We screened 11 films that contain zinc for an electron affinity of 4.54 eV, within 0.06 eV, by calculating one candidate at a time with PBEsol+D3(BJ) in SIESTA. The band gap of each candidate, known from earlier calculations, is listed below.

| candidate | crystal structure | film | band gap (eV) |
|---|---|---|---|
| ZnHgF4(100) | Cmmm | 3.5 Å | 0.93 |
| CdZnS2(11-20) | P3m1 | 3.9 Å | 2.96 |
| ZnCdO2(100) | Pmn2_1 | 5.1 Å | 1.03 |
| Zn3Cd2S5(11-20) | R3m | 5.9 Å | 2.54 |
| ZnSe(110) | zinc blende | 6.0 Å | 2.07 |
| ZnO(10-10) | wurtzite | 8.4 Å | 1.25 |
| Zn2AsBr(11-20) | R3m | 8.1 Å | 1.36 |
| ZnCdSe2(11-20) | R3m | 6.2 Å | 1.85 |
| MgZnO2(11-20) | P3m1 | 4.9 Å | 2.36 |
| Mg4ZnO5(001) | Immm | 7.4 Å | 1.53 |
| Zn3SeS2(100) | Imm2 | 9.6 Å | 2.46 |

Among films that contain zinc, a larger band gap had mostly gone with a smaller electron affinity in earlier results, and this was used to select the next candidate.

The first candidate was ZnSe(110), with a calculated electron affinity of 3.67 eV. The result fell short of the target, so a candidate with a smaller band gap was calculated next. For Zn2AsBr(11-20), with 1.36 eV, the result was 3.84 eV. This result was too low, so a crystal with a smaller band gap was taken next: ZnHgF4(100), with 0.93 eV, gave 5.71 eV. Drawing a straight line through the last two results gave an estimated band gap of about 1.20 eV. The closest remaining candidate was ZnO(10-10), with 1.25 eV, which gave 4.55 eV. This value fell within the tolerance, so the crystal was accepted and the search was concluded.